Which strain along [111] under uniaxial stress brings the volume per atom of CaSO4 (F-43m) to a set value?

Which strain along [111] under uniaxial stress gives CaSO4 (F-43m) a volume per atom of 25.124 Å³, to within 0.006 Å³? Runs with PBEsol+D3(BJ) in SIESTA settle the question. For this task, you pick your runs from -2, -1, 0, +1 and +2 % and from nothing else.

The search begins at -2 %, which gives 25.032 Å³. The current value is too low. From physics we know that stretching a crystal usually gives it more volume, so -1 % is the sensible next choice. It yields 25.086 Å³. Drawing a straight line through the last two results puts the target near -0.3 %. The run at 0 %, the nearest setting, gives 25.120 Å³. With this result the search is complete.